# Finding the biaxial strain in the (001) plane that gives MgSiN2 (I-42d) a target minimum direct gap

Target: a minimum direct gap of 5.21 eV ± 0.01 eV for MgSiN2 (I-42d). The setting varied is biaxial strain in the (001) plane, and each run is an HSE06@PBE calculation in GPAW. The crystal structures had been relaxed beforehand with r2SCAN, not with the method used for these calculations. The available settings are limited to -3.6, -2.4, -1.2 and 0 %.

Starting at 0 %, the value obtained is 5.00 eV. An undershoot at the very first run, which used the outermost setting, leaves a single direction open. Moving one step in that direction, to -1.2 %, gives 5.04 eV.

The direction was correct but the step too short. A run at -3.6 % returns 5.21 eV. This meets the target within the tolerance, and the search finished after three runs.